Search over biaxial strain in the (001) plane for a target volume per atom in YTaO4 (P2/c)

At which biaxial strain in the (001) plane does the volume per atom of YTaO4 (P2/c) come to 11.609 Å³, within 0.020 Å³? We answer this with LDA runs in SIESTA. The setup allows runs at -2.25, -1.5, -0.75 and 0 % and at no other settings.

We begin with -2.25 %, which yields 11.393 Å³.

We know that stretching a crystal usually gives it more volume. With the value too low, the next setting is -1.5 %, and it returns 11.507 Å³.

From the last two runs a straight line gives roughly -0.83 %. We take -0.75 % as the nearest setting. Result: 11.619 Å³.

The result falls within the tolerance, and the search ends.